The task was to find, by calculation with Stillinger-Weber in LAMMPS, the pressure at which Zn2Hg2TeSe3 (Pm) has a density of 7.645 g/cm³ within 0.030 g/cm³. Keep in mind that we can run it at 0, 2, 4 and 6 GPa, and at no other setting.

At 0 GPa, the first calculation gave 7.005 g/cm³.

Up to now the value is too low. It is known that pressure raises the density. Following that, the search moves on to 2 GPa, where the result is 7.236 g/cm³.

Drawing a straight line through the last two results puts the target at roughly 5.5 GPa. The closest setting I could use was 6 GPa, and it gave 7.649 g/cm³.

That meets the target within the tolerance, so there was no need to go further. In all, the search used three runs.